## Finding the share of Si replaced by Sn that gives SiC (wurtzite) the wanted mean nearest-neighbour distance

Question: which share of Si replaced by Sn brings the mean nearest-neighbour distance of SiC (wurtzite) to 2.19 Å, within 0.02 Å? We use PBEsol calculations in VASP to find out. You can run the calculation at 0, 16.7, 66.7, 83.3 and 100 %, but at no other setting.

The first run is at 83.3 %. It gives 2.05 Å. Too low. With only one run, the direction is unknown. So we try 66.7 % next and get 1.98 Å. The last step went the wrong way. So we try 100 %, on the other side. This gives 2.18 Å. That meets the target of 2.19 Å. No more runs are needed.